## Setting the band gap of Li4PC2N3 (Amm2) by means of strain along [001] under uniaxial stress

The task is to find the strain along [001] under uniaxial stress at which the band gap of Li4PC2N3 (Amm2) reaches 3.022 eV, within 0.009 eV. Calculations with HSE06@PBE in GPAW 26.7.0 answer this. Atomic positions and cells were relaxed beforehand with PBEsol. Calculations are available only at -1.2, 0, +1.2 and +2.4 %.

Run 1 is at 0 % and gives 2.966 eV. This value is too low. One run does not show which way to go. A second run is therefore made at +1.2 %. It gives 3.023 eV. This is within the tolerance. The search ends here.